Share of In replaced by Sc and the longitudinal speed of sound of InN (rock salt)

The target was a longitudinal speed of sound of 10.0 km/s, within 0.2 km/s, for InN (rock salt), to be reached by choosing the share of In replaced by Sc. The calculations were done with r2SCAN in VASP. Only 0, 25, 50, 75 and 100 % were available as settings for the runs.

The starting point was 25 %, where the value came out as 6.8 km/s. Since the result was too low and a single run did not show the direction, 50 % was tried next. The value there was 7.6 km/s. The step had been in the right direction but too short. A run at 100 %, further along, gave 10.1 km/s. Since this lay within the tolerance, the search was complete.

All runs described above are listed below in the order in which they were carried out.

```
share replaced (%)  longitudinal speed of sound (km/s)
25                                                 6.8
50                                                 7.6
100                                               10.1
```